This section searches 9 crystals that contain tellurium for an effective hole mass of 0.69 mₑ within 0.05 mₑ, calculating one candidate after another with LDA in SIESTA. The atomic positions and cell shapes come from an earlier relaxation with rVV10. Known minimum direct gap of the candidates (earlier calculations):

```
candidate          minimum direct gap (eV)
WMoTe4 (Pmmn)                         0.87
Sn4TeSeS2 (Pm)                        0.78
WMo3Te8 (Pmm2)                        0.86
WMo3Te8 (Imm2)                        0.90
ScGe2SbTe5 (P3m1)                     0.44
ScBiSb2Te6 (Cm)                       0.57
WMoTe4 (C2/m)                         0.93
GeBiSbTe4 (R-3m)                      0.40
GeBi2Te4 (R-3m)                       0.52
```

Earlier results for crystals that contain tellurium show that those with a larger minimum direct gap mostly have a larger effective hole mass. This guides the choice of the next candidate. The first candidate is GeBiSbTe4, with an effective hole mass of 0.07 mₑ. Since the value lies below the target, ScBiSb2Te6 is chosen for its larger minimum direct gap of 0.57 eV. It yields 0.71 mₑ. The tolerance is met, and this crystal is the one looked for. The search took two runs.